# Finding a crystal with a chosen minimum direct gap among crystals of space group R3 that contain oxygen

Using VASP with r2SCAN, we calculate the minimum direct gap of one candidate at a time until one of the 13 crystals of space group R3 that contain oxygen comes within 0.200 eV of 2.844 eV. The structures used here had already been relaxed with another method, PBEsol.

Here are the candidates together with their known mean atomic mass.

| candidate | mean atomic mass (u) |
|---|---|
| RbLiBi2O6 | 60.6 |
| LiTa2AgO6 | 57.3 |
| NaLiBi2O6 | 54.4 |
| LiV2HO6 | 20.6 |
| ZnCdSi2O6 | 33.0 |
| HfZn2SiO6 | 43.3 |
| LiAlSn2O6 | 36.7 |
| YAl3O6 | 26.6 |
| InCo3O6 | 38.8 |
| SrCdSn2O6 | 53.3 |
| KLiBi2O6 | 56.0 |
| Sc2SnPbO6 | 51.2 |
| Ga3InO6 | 42.0 |

Earlier results for crystals of space group R3 that contain oxygen show that those with a higher mean atomic mass mostly have a smaller minimum direct gap. We use this to guide the choice.

1. The first candidate is SrCdSn2O6, and its minimum direct gap comes out as 2.422 eV.
2. Too low. We therefore choose Sc2SnPbO6, with a lower mean atomic mass of 51.2 u, and obtain 2.756 eV.

This crystal meets the target of 2.844 eV within the tolerance, so it is the one we were looking for. The search took two runs.